# Adjusting the biaxial strain in the (010) plane to reach a set strain normal to the plane in Sc4InN5 (Immm)

Using LDA in SIESTA, we determined the biaxial strain in the (010) plane required for the strain normal to the plane of Sc4InN5 (Immm) to equal 0.51 % within 0.10 %. Runs are available at -1.6, -0.8, +0.8 and +1.6 % and at no other settings.

We began at -1.6 %, which yielded 1.03 %. The current result was too high, and given that a crystal that is stretched in a plane usually gets thinner across it, the appropriate next setting was -0.8 %. This run returned 0.50 %. With this value inside the tolerance, the search was concluded.